Target: a density of states near the Fermi level of 0.105 states/eV per atom, within 0.010 states/eV per atom, from a pool of 9 crystals of space group P3m1 that contain nitrogen. Each run covers one candidate, using PBEsol in SIESTA. Before these calculations, the crystal structures were relaxed with r2SCAN.

For guidance, the known mean atomic mass of every candidate is listed here.

```
candidate  mean atomic mass (u)
AlGa2AsN2                  44.9
Ga2PN                      46.1
Ga2InAsN2                  59.5
AlBSbN                     43.4
NbWCN                      75.7
TaWCN                      97.7
Ta2Nb2CN                   95.6
VWCN                       65.2
HfTaNbN3                   82.4
```

Among crystals of space group P3m1 that contain nitrogen, a higher mean atomic mass has mostly gone with a higher density of states near the Fermi level in earlier results, and the search uses this as a guide.

Starting from AlGa2AsN2, the calculated density of states near the Fermi level is 0.118 states/eV per atom. The value lies above the target. Next is AlBSbN, whose mean atomic mass of 43.4 u is lower, and it gives 0.100 states/eV per atom. The search is therefore over: this crystal meets 0.105 states/eV per atom.